A crystal with the wanted defect formation energy among point defects in crystals that contain scandium

Here is how I searched 9 point defects in crystals that contain scandium for a defect formation energy of 3.656 eV, within 0.300 eV. The runs used PBEsol in VASP, one candidate at a time. Here is the outward shift of the neighbours of each candidate from earlier calculations.

| candidate | crystal structure | defect | mean outward shift of neighbours (Å) |
|---|---|---|---|
| ScInO3 | R3m | Sc vacancy, cell of 34 atoms | 0.097 |
| ScAl2GaN4 | Pm | N vacancy (next to 3 Al and 1 Ga), cell of 31 atoms | 0.030 |
| ScAlCu2O4 | C2/m | Al-on-Sc antisite, cell of 32 atoms | -0.143 |
| Sc3Ga2N5 | C2/m | N vacancy (site 3 of 3), cell of 29 atoms | 0.037 |
| Sc3GaIn4N8 | P3m1 | In-on-Sc antisite (site 2 of 3), cell of 48 atoms | 0.072 |
| ScInCo6N2 | P4/mmm | Sc vacancy, cell of 39 atoms | -0.001 |
| ScGa3O6 | Cm | Ga vacancy (site 2 of 3), cell of 29 atoms | 0.199 |
| Sc2AlIn2N5 | Imm2 | N vacancy (site 1 of 5), cell of 29 atoms | -0.018 |
| Y3Sc2GaN6 | P3m1 | Y vacancy (site 3 of 3), cell of 35 atoms | 0.174 |

Earlier results help here. For point defects in crystals that contain scandium, those with a larger outward shift of the neighbours mostly show a higher defect formation energy. So the outward shift of the neighbours guides the search. First up was the Ga vacancy in ScGa3O6. The result was 8.863 eV. The value was too high, so the next candidate needed a smaller outward shift of the neighbours. The In-on-Sc antisite in Sc3GaIn4N8 has 0.072 Å. Its result was 3.685 eV. This one fits, so I stopped here.